### Screening silicon-doped crystals that contain nitrogen for a prescribed change in volume per atom

We search 10 silicon-doped crystals that contain nitrogen for a change in volume per atom of 3.18 %, allowing a tolerance of 0.20 %. Each candidate is treated individually with UPET at the PET-OMat-S level.

The distance to the site's neighbours of each candidate, known from earlier calculations, is listed below.

```
candidate  crystal structure                                                               defect  mean distance to neighbours (Å)
BN                    Cmc2_1  Si-doped, +1% biaxial strain in the (11-20) plane, cell of 32 atoms                             1.85
Ge2SnN4               P2_1/m                                           Si-doped, cell of 28 atoms                             1.77
YGa6InN8               P-42m                                           Si-doped, cell of 32 atoms                             1.81
GaN              zinc blende                                           Si-doped, cell of 32 atoms                             1.80
B3PN2                   P3m1                                           Si-doped, cell of 24 atoms                             1.95
Al2AsN                  P3m1                                           Si-doped, cell of 36 atoms                             2.42
GaAlN2                  P3m1                                           Si-doped, cell of 48 atoms                             2.24
NaGe2N3               Cmc2_1                                           Si-doped, cell of 36 atoms                             2.29
AlN              zinc blende                                           Si-doped, cell of 32 atoms                             2.27
ScN                   I4/mmm    Si-doped, −1% biaxial strain in the (001) plane, cell of 32 atoms                             2.40
```

Among silicon-doped crystals that contain nitrogen, previous calculations indicate that a larger distance to the site's neighbours generally accompanies a larger change in volume per atom, and the selection is made accordingly.

The search starts with Si-doped GaN, which gives -1.43 %.

With the result too low, Si-doped AlN is selected for its larger distance to the site's neighbours (2.27 Å). Its calculated value is 5.59 %.

With the result too high, Si-doped B3PN2 is selected for its smaller distance to the site's neighbours (1.95 Å). Its calculated value is -0.54 %.

The result being too low, the search proceeds to Si-doped GaAlN2, whose distance to the site's neighbours of 2.24 Å is larger. It returns 3.27 %.

With this result, the desired crystal has been found after four runs in total.